We search 16 crystals that contain tin for a minimum direct gap of 4.098 eV, within 0.200 eV, using HSE06 calculations in VASP, one candidate after another. Before these calculations, the structures had been relaxed with another method, r2SCAN. Each candidate's mean atomic mass is given below. It does not need to be calculated:

| candidate | mean atomic mass (u) |
|---|---|
| ZnSn4S5 (I4/mmm) | 70.1 |
| GaSnBO4 (Pnma) | 37.6 |
| Sr3HfSnO7 (I4mm) | 56.0 |
| MgSnS3 (Cm) | 47.8 |
| Zr2HfSnO8 (C222) | 50.6 |
| Sn2Se3S (R-3m) | 84.4 |
| GeSn2N4 (P2_1/m) | 52.3 |
| ZnSnP2 (P-4m2) | 61.5 |
| Si2Sn (I4_1/amd) | 58.3 |
| ScAuSn (half-Heusler) | 120.2 |
| Si3SnO8 (Immm) | 27.6 |
| Zn2SiSnSb4 (I-4) | 95.6 |
| MgAg2SnS4 (Ama2) | 60.9 |
| TaInSn2O6 (Fm-3m) | 62.9 |
| Sn3Pb5Se8 (P2/m) | 126.5 |
| ZnSnO3 (Pnma) | 46.4 |

The choice is guided by earlier results for crystals that contain tin, where a smaller minimum direct gap is mostly found together with a higher mean atomic mass.

As a first candidate, Sn2Se3S gives 1.127 eV. With the value below the target, ZnSnO3 is chosen for its lower mean atomic mass of 46.4 u. It yields 3.063 eV. The result is too low, so the search moves to a lower mean atomic mass. For Si3SnO8, with 27.6 u, the value is 5.673 eV. Taking a straight line through the last two points, the target falls at a mean atomic mass of about 38.9 u. Nearest among the rest is GaSnBO4 at 37.6 u, giving 4.025 eV. Since the result lies within the tolerance, the search is over and this crystal is the one sought.